PBEsol calculations in the unnamed plane-wave code are run one candidate at a time to find which of 11 crystals of space group Pmm2 has a density of 5.73 g/cm³, within 0.50 g/cm³.

Each candidate's mean atomic mass is known beforehand and shown in the table below.

<table>
<tr><th>candidate</th><th>mean atomic mass (u)</th></tr>
<tr><td>SrRu3</td><td>97.7</td></tr>
<tr><td>HfRu3</td><td>120.4</td></tr>
<tr><td>SrCo3</td><td>66.1</td></tr>
<tr><td>TiAl3</td><td>32.2</td></tr>
<tr><td>CoW3</td><td>152.6</td></tr>
<tr><td>BaTe</td><td>132.5</td></tr>
<tr><td>BaS</td><td>84.7</td></tr>
<tr><td>Lu3Si</td><td>138.2</td></tr>
<tr><td>IrAs</td><td>133.6</td></tr>
<tr><td>W3O</td><td>141.9</td></tr>
<tr><td>Zr6O11</td><td>42.5</td></tr>
</table>

In earlier results for crystals of space group Pmm2, crystals with a higher mean atomic mass mostly show a higher density, and the candidates are chosen accordingly.

For the first candidate, SrRu3, the result is 9.73 g/cm³. Since the result is too high, SrCo3 is chosen for its lower mean atomic mass (66.1 u). It gives 7.34 g/cm³. A straight line through the last two results puts the target at a mean atomic mass of about 44.8 u. Of those left, Zr6O11 comes nearest (42.5 u), and it gives 6.07 g/cm³. This matches the target of 5.73 g/cm³ within the tolerance, and after three runs the crystal sought has been found.